We look for the biaxial strain in the (001) plane at which Sc2InN3 (I4/mmm) has a volume per atom of 11.815 Å³, within 0.020 Å³. The runs use PBEsol in VASP 6.6.1. The set of settings for which results can be obtained is limited to -0.75, 0, +0.75 and +1.5 %.

First run: 0 %, result 11.689 Å³. The last result is too low, and stretching a crystal usually gives it more volume. Accordingly, +1.5 % is tried next. It yields 11.916 Å³.

From the last two runs, a straight line puts the target near +0.83 %. Taking the closest setting, +0.75 %, gives 11.802 Å³. The tolerance is met, so no further run is needed.